Which of 11 crystals that contain sulfur has a band gap of 1.485 eV, within 0.100 eV? The band gap is calculated for one candidate at a time with PBE in SIESTA. The formation energy of each candidate, known from earlier calculations, is listed below.

| candidate | formation energy (eV/atom) |
|---|---|
| Ni3S4 (Fd-3m) | -0.469 |
| NaCrTeS4 (P2/m) | -0.571 |
| SrPbS2O8 (Pmc2_1) | -1.763 |
| NaYS2 (R-3m) | -1.961 |
| TiNbS4 (Cmmm) | -1.201 |
| RuCS (Pmn2_1) | 0.274 |
| GaCuSeS (I2_12_12_1) | -0.550 |
| Na4SeSO8 (F222) | -1.552 |
| Mg3SnPb2Se3S3 (Cm) | -0.937 |
| Li3PS4 (I-42m) | -1.027 |
| WMoS6 (P4mm) | -0.203 |

For crystals that contain sulfur, earlier results indicate that the band gap mostly falls as the formation energy rises: a higher formation energy usually means a smaller band gap. This informs the selection. GaCuSeS is taken first and gives 0.377 eV. Too low, so the search turns to a lower formation energy, choosing Li3PS4 (-1.027 eV/atom), which gives 2.780 eV. From the last two results, a linear estimate gives a formation energy of about -0.770 eV/atom. The closest candidate left is Mg3SnPb2Se3S3 (-0.937 eV/atom), which gives 0.771 eV. No untried candidate has a formation energy between -1.027 eV/atom and -0.937 eV/atom, the interval in which the sought crystal is expected to lie according to the results so far and the rule guiding the search. The search therefore closed with Mg3SnPb2Se3S3 as the closest case, at 0.771 eV.